LaMg (CsCl type): dependence of the Fermi velocity on biaxial strain in the (110) plane

The aim is to find the biaxial strain in the (110) plane at which the Fermi velocity of LaMg (CsCl type) equals 3.541 ×10⁵ m/s to within 0.009 ×10⁵ m/s. Calculations were performed with PBEsol in FLEUR. The calculations used crystal structures that had been relaxed with PBE. The computed settings are restricted to -1, -0.5, 0, +0.5 and +1 %.

The initial calculation at 0 % yields 3.474 ×10⁵ m/s. This is below the target. A single run does not show which direction to take, so a second run was made at -0.5 %, giving 3.516 ×10⁵ m/s. From a straight line through the previous two runs, the target is expected at about -0.80 %. The next run was therefore made at -1 % and gives 3.559 ×10⁵ m/s. Neither -1 % nor -0.5 %, which are neighbouring settings, gives a result within the tolerance of the target, although the target of 3.541 ×10⁵ m/s lies between their results. The closer of the two is -1 %, at 3.559 ×10⁵ m/s. The target would be reached at about -0.79 % on a straight line between them.

Table of all runs, in order of execution:

```
strain (%)  mean Fermi velocity (×10⁵ m/s)
0                                    3.474
-0.5                                 3.516
-1                                   3.559
```